Using PBEsol in GPAW, I searched for the share of Si replaced by Ge at which Si2Sn (Cm) has a formation energy of 0.042 eV/atom, with a tolerance of 0.004 eV/atom. It should be said that runs could only be carried out at 0, 12.5, 62.5, 75 and 100 %, and no intermediate settings were considered.

At 12.5 %, the first calculation gives 0.114 eV/atom. This is too high. One result is not enough to tell which way to move, so a second run was done at 0 %, and it gives 0.121 eV/atom. Going the other way, to 62.5 %, gives 0.078 eV/atom. The last step went the right way but not far enough, so the next run was further on, at 75 %. It gives 0.065 eV/atom. A linear estimate from the last two runs puts the target at roughly 97 %, so the next run was at 100 %, the closest setting available. It gives 0.040 eV/atom. The result is within the tolerance of the target, so the search finished after five runs.